### Dependence of the lattice parameter c of Li2ZnCdP2 (P-4m2) on share of Li replaced by Pb

At which share of Li replaced by Pb does the lattice parameter c of Li2ZnCdP2 (P-4m2) come to 5.95 Å, within a tolerance of 0.02 Å? This is established through calculations with PBE using VASP. For this purpose, computations are limited to the values 0, 6.25, 12.5 and 25 %.

The first run, at 12.5 %, gives 6.14 Å. The result lies above the target. Since one run alone does not show which way to go, a further calculation follows at 0 %. It yields 5.95 Å. This agrees with the target within the tolerance, so no further calculation is required.